ZrN (rock salt): the biaxial strain in the (001) plane required for a prescribed Drude plasma energy

To determine at which biaxial strain in the (001) plane the Drude plasma energy of ZrN (rock salt) comes to 9.171 eV (within 0.020 eV), we performed a series of PBEsol calculations with Quantum ESPRESSO. Runs can be carried out only at -3, -2, -1 and 0 %, with no intermediate settings.

The first run, at 0 %, gives 8.943 eV.
With the first run placed at one end of the range of settings and its result too low, all remaining candidates lie on a single side. Among them, -2 % comes next, and it gives 9.169 eV.
This agrees with the target of 9.171 eV within the tolerance, and the search therefore ends here.